This search goes through 11 films that contain ruthenium looking for a surface energy of 1.853 J/m², within 0.080 J/m². We run r2SCAN in the unnamed code on one candidate at a time. Here is the mean nearest-neighbour distance of every candidate, as found in earlier calculations.

```
candidate       crystal structure    film  mean nearest-neighbour distance (Å)
Ru2SiGe(100)                 P2_1   4.8 Å                                2.414
RuB2(100)                    Pmmn  14.2 Å                                1.905
In3Ru(100)               P4_2/mnm  17.5 Å                                2.667
TiNbRu2(110)               P4/mmm   6.5 Å                                2.638
CaRu2O6(11-20)              P-31m  10.4 Å                                1.912
RuO3(11-20)                P6_322   7.1 Å                                1.785
Nb8Ru(101)                 I4/mmm   6.1 Å                                2.622
NiRuSi4(101)               P4/mmm   6.4 Å                                2.303
Ti4AlRu5(101)              P4/mmm   8.9 Å                                2.491
BaRu2O6(11-20)              P-31m   5.3 Å                                1.897
Al2Ru(001)                   Fddd  11.0 Å                                2.559
```

Previous calculations on films that contain ruthenium show a pattern: where the mean nearest-neighbour distance is larger, the surface energy is mostly higher as well. This steers our choice.

1. Our first calculation, for NiRuSi4(101), gives 1.205 J/m².
2. That is too low, so we moved to a crystal with a larger mean nearest-neighbour distance: Al2Ru(001), at 2.559 Å. It gives 2.074 J/m².
3. Going by a linear estimate from the last two results, the target lies at a mean nearest-neighbour distance of about 2.494 Å. The best match left is Ti4AlRu5(101) at 2.491 Å, giving 3.103 J/m².
4. Contrary to the rule of thumb, Ti4AlRu5(101) took us further from the target. Clearly the mean nearest-neighbour distance doesn't decide everything, and the search goes on. To bring the value down to the target, we chose a crystal with a smaller mean nearest-neighbour distance, namely Ru2SiGe(100) at 2.414 Å. The result is 1.805 J/m².

That matches the target of 1.853 J/m², so this crystal is our answer and the search is done.